### Screening crystals of four elements for a target minimum direct gap

Goal: a minimum direct gap of 1.688 eV, within 0.100 eV, among 9 crystals of four elements. Candidates are run singly with WC in Quantum ESPRESSO. The formation energy of each candidate is known from earlier calculations and is listed below.

| candidate | structure | formation energy (eV/atom) |
|---|---|---|
| LaYAl2O6 | R32 | -3.387 |
| KLiZnS2 | I-4m2 | -1.155 |
| La2ScAlO6 | R-3 | -3.492 |
| K2TaNbO6 | Fm-3m | -2.659 |
| Cs2TaNbO6 | Fm-3m | -2.428 |
| Rb2TaNbO6 | Fm-3m | -2.583 |
| MgCdHgS3 | P3m1 | -0.733 |
| YInCO | P6_3mc | -1.184 |
| Na2TaNbO6 | Fm-3m | -2.606 |

In earlier results for crystals of four elements, the formation energy and the minimum direct gap mostly move in opposite directions. A candidate with a higher formation energy is therefore expected to have a smaller minimum direct gap.

The first candidate is Na2TaNbO6, with a minimum direct gap of 1.928 eV. To bring the value down, Cs2TaNbO6 (formation energy -2.428 eV/atom, so higher) is tried: 1.535 eV. From a straight line through the last two points, the target lies at a formation energy of roughly -2.497 eV/atom. Rb2TaNbO6, with -2.583 eV/atom, comes closest and gives 1.725 eV. That meets the target within the tolerance. This crystal is the one sought, and the search ends here.